Calculations with SevenNet-l3i5 (SevenNet) were run on one candidate after the other to find which of 14 crystals that contain tantalum has a formation energy of −3.2775 eV/atom, with a tolerance of 0.1000 eV/atom.

The mean nearest-neighbour distance of each candidate, known from earlier calculations, is listed in the following table.

| candidate | mean nearest-neighbour distance (Å) |
|---|---|
| LiLa2TaO6 (P2_1/c) | 2.103 |
| NaTaN2 (R-3m) | 2.221 |
| HfTa4NbSi12 (I222) | 2.587 |
| TaAl5CuW (P4/mmm) | 2.672 |
| Ta2NbWP4 (P3m1) | 2.507 |
| TaNbAg2O6 (R3) | 2.042 |
| Ta5MoN6 (P-31m) | 2.224 |
| Ta2NbCN2 (P3m1) | 2.242 |
| TaNbVC3 (P3m1) | 2.179 |
| Ta2Al3Pt (P6_3/mmc) | 2.621 |
| LuMg2TaO6 (P4/mmm) | 2.116 |
| LuYTa2O8 (C2) | 1.974 |
| Li2TaNbO6 (P4/mmm) | 2.146 |
| Y3TaO7 (Cmmm) | 2.111 |

Since, for crystals that contain tantalum, a larger mean nearest-neighbour distance has mostly been found together with a higher formation energy, this trend served as a guide for the choice.

1. First in line is LuMg2TaO6, yielding −2.4014 eV/atom.
2. As the value is above the target, LuYTa2O8 is chosen next for its smaller mean nearest-neighbour distance of 1.974 Å, and it gives −3.2643 eV/atom.

Because this result lies within the tolerance, this crystal is the one sought, identified after two runs.